### Picking a crystal by its minimum direct gap from crystals of three elements

The goal is a minimum direct gap of 5.138 eV, to within 0.200 eV, among 10 crystals of three elements. Candidates are calculated one after another with PBE in VASP. Structures were relaxed beforehand with PBEsol.

The mean atomic mass of each candidate, known beforehand, is listed below.

| candidate | structure | mean atomic mass (u) |
|---|---|---|
| SnSO | P2_13 | 55.59 |
| KSbO3 | R-3 | 41.77 |
| GeSiC2 | P3m1 | 31.18 |
| AlBN2 | C2 | 16.45 |
| Na4SnO4 | P-1 | 30.52 |
| Si3SnO8 | Cmmm | 27.58 |
| ZrSi3O8 | P3m1 | 25.29 |
| SiCO4 | P2 | 17.35 |
| Al3AsP2 | P3m1 | 36.30 |
| Pb3SeS2 | P-3m1 | 127.45 |

The mean atomic mass serves as a guide here, since earlier results for crystals of three elements show that a higher mean atomic mass mostly comes with a smaller minimum direct gap.

1. The calculation for SiCO4, the first candidate, yields 6.603 eV.
2. Above the target. Next is KSbO3, whose mean atomic mass is higher at 41.77 u, with a result of 3.056 eV.
3. Linear estimate: mean atomic mass ≈ 27.44 u. Closest remaining candidate: Si3SnO8, at 27.58 u. Result: 3.354 eV.
4. Below the target. Next is ZrSi3O8, whose mean atomic mass is lower at 25.29 u, with a result of 4.560 eV.

No crystal was found. Judging by the results and the search rule, the mean atomic mass should lie between 17.35 u and 25.29 u, yet every remaining candidate falls outside this interval. Closest was ZrSi3O8, with 4.560 eV.